At which pressure does the volume per atom of Ni3Cu3Sn2 (Pm) reach 12.4 Å³, within 0.1 Å³? This is answered by calculations with PBEsol in VASP 6.6.1. We can perform runs at 0, 2.5, 5 and 10 GPa, but at no other settings.

Run 1 is made at 0 GPa. It gives 13.0 Å³.

Because pressure lowers the volume per atom, a result that is too high tells us which side to search next. The protocol takes 2.5 GPa and obtains 12.8 Å³.

Since the last step fell short, the search continues in the same direction to 5 GPa, which gives 12.7 Å³.

From the last two results a linear estimate of 12.5 GPa follows. The nearest available setting to this is 10 GPa, which gives 12.3 Å³.

This meets the target of 12.4 Å³: at 10 GPa the value is 12.3 Å³. The search took four runs.